The task is to pick, from 14 crystals that contain iron, the one whose formation energy is -2.1392 eV/atom within 0.0900 eV/atom. We work through the candidates one by one, using PBEsol in Quantum ESPRESSO 7.5. Before starting, it helps to list what we already know: the mean atomic mass of every candidate.

| candidate | structure | mean atomic mass (u) |
|---|---|---|
| FeNi2Pt | Pmm2 | 92.08 |
| CrFeAs2 | Pmc2_1 | 64.42 |
| Mn2FeSn | Ama2 | 71.11 |
| LiFeSe2 | I4_1/amd | 55.18 |
| Fe3Pd4Pt | P4/mmm | 98.54 |
| GaFe2Au | P4/mmm | 94.60 |
| FeNiIr2 | P-6m2 | 124.74 |
| Fe2CoNi | Imm2 | 57.33 |
| Li2AlFeO4 | Pmn2_1 | 20.09 |
| MnFeNi3Pd3 | Amm2 | 75.77 |
| Fe3Ni2Pd | C2/m | 65.22 |
| Ca2TiFeO6 | P4/mmm | 27.99 |
| TiAlFe2 | Heusler | 46.63 |
| KFe2As2 | I4/mmm | 60.13 |

When we look at earlier results for crystals that contain iron, a higher mean atomic mass tends to go with a higher formation energy. That gives us a sensible way to choose.

1. Our first calculation is for Fe2CoNi, with a result of 0.0497 eV/atom.
2. We are above the target, so we go to Li2AlFeO4, whose mean atomic mass of 20.09 u is lower. This gives -2.1672 eV/atom.

This is within the tolerance of the target, so this crystal is the one we were looking for.